Which of these 10 crystals that contain gallium has an effective hole mass of 0.22 mₑ, within 0.01 mₑ? I calculate the effective hole mass one candidate at a time, with GLLB-SC in GPAW. Before computing the values, I relaxed the structures with PBE+D3(BJ).

Known minimum direct gaps of the candidates, from earlier calculations:

\begin{tabular}{lrr}
\hline
candidate & structure & minimum direct gap (eV) \\
\hline
Ga2TeSe & Cm & 1.300 \\
GaSe & P6\_3mc & 1.505 \\
Ga4TeSe2S & P2/m & 1.455 \\
GaIn3Se3S & P3m1 & 1.073 \\
GaInTeSe & Cm & 0.764 \\
Ga2SeS & P-6m2 & 1.906 \\
GaInSe2 & P6\_3mc & 0.974 \\
Ga2In6Se5S3 & P3m1 & 1.098 \\
Ga2TeSe & P-6m2 & 0.502 \\
GaInSeS & P3m1 & 1.446 \\
\hline
\end{tabular}

My choice follows earlier results for crystals that contain gallium, in which the effective hole mass is mostly larger where the minimum direct gap is larger. Starting with GaSe: 0.27 mₑ. Too high. Moving to a smaller minimum direct gap, the next choice is Ga2TeSe (Cm) (1.300 eV), which yields 0.35 mₑ. Against expectation, Ga2TeSe (Cm) ends up further from the target. Other things besides the minimum direct gap matter. I carry on. Since the value is above the target, the next choice is Ga2TeSe (P-6m2), whose minimum direct gap is smaller at 0.502 eV. The result is 0.14 mₑ. Linear estimate: the target lies near a minimum direct gap of 0.806 eV. The closest remaining candidate is GaInTeSe (0.764 eV), which gives 0.22 mₑ. This crystal fits, which ends the search.